# Hunting for a particular ionisation energy among films with (11-20) faces that contain sulfur

Calculations with PBE in VASP, made one candidate at a time, are used to find which of 12 films with (11-20) faces that contain sulfur reaches an ionisation energy of 3.822 eV, within 0.070 eV.

The table that follows sets out the mean nearest-neighbour distance for each candidate, taken from earlier calculations.

| candidate | crystal structure | film | mean nearest-neighbour distance (Å) |
|---|---|---|---|
| Sn2Pb3Se3S2(11-20) | R-3m | 4.3 Å | 2.7397 |
| ZnCd2SeS2(11-20) | P3m1 | 8.3 Å | 2.4425 |
| Cd2SeS(11-20) | R-3m | 4.0 Å | 2.5387 |
| Zn2Cd2HgS5(11-20) | R3m | 8.1 Å | 2.4086 |
| Cu3AuSO(11-20) | R3m | 6.6 Å | 2.0083 |
| ZnS(11-20) | R3m | 7.7 Å | 2.2921 |
| CsLuS2(11-20) | R-3m | 6.0 Å | 2.8424 |
| SnPbSeS(11-20) | R3m | 8.5 Å | 2.7203 |
| Mg2SeS(11-20) | R3m | 6.2 Å | 2.4359 |
| BaAg2S2(11-20) | P-3m1 | 8.8 Å | 2.6645 |
| Zn5Se4S(11-20) | R3m | 6.0 Å | 2.3946 |
| NaSbSeS(11-20) | R3m | 6.1 Å | 2.5950 |

Among films with (11-20) faces that contain sulfur, a larger mean nearest-neighbour distance has usually gone together with a lower ionisation energy. That pattern steers the search.

The first candidate is Mg2SeS(11-20), with an ionisation energy of 5.933 eV. That is too high, so the next candidate should have a larger mean nearest-neighbour distance: CsLuS2(11-20), with 2.8424 Å. It gives 3.800 eV. With that result, the search has found its crystal, after two runs.